Objective: a lattice parameter c of 13.8154 Å ± 0.0040 Å for LiNbO3 (R3c), reached by adjusting the share of Li replaced by Na. Method: PBEsol, run in Quantum ESPRESSO. The available settings are limited to 0, 25, 50, 75 and 100 %, and no runs are possible in between.

At 75 %, the first calculation yields 13.7679 Å.

The value falls short of the target. To establish which way to go, a run at 50 % follows. It gives 13.8151 Å. That meets the target of 13.8154 Å within the set tolerance, so no further runs are needed.